## Search among crystals of space group I4/mmm for a given volume per atom

Which of the 12 crystals of space group I4/mmm has a volume per atom of 8.657 Å³, within 0.600 Å³, is found by calculating candidates in turn with LDA in CP2K 2026.2.

The mean atomic mass is already known for each candidate and is listed below.

```
candidate	mean atomic mass (u)
CaGe2	62
Cr2In	73
ZrH2	31
Sn4PbS5	84
ScCu3	59
YSc2N3	37
Al2SeO2	33
Ge	73
Sn3Te2S	107
GeSe	76
Ca4As2O	47
Cs2NaLaBr2Cl4	73
```

In earlier results for crystals of space group I4/mmm, the mean atomic mass and the volume per atom mostly rise together: a higher mean atomic mass, a larger volume per atom. This trend guides the search among the candidates.

Cs2NaLaBr2Cl4 is calculated first and gives 32.269 Å³.

Too high. Next is a crystal with a lower mean atomic mass, namely ZrH2 (31 u), which gives 8.712 Å³.

This crystal meets the target 8.657 Å³ within the tolerance, so it is the one sought. The search ends after two runs.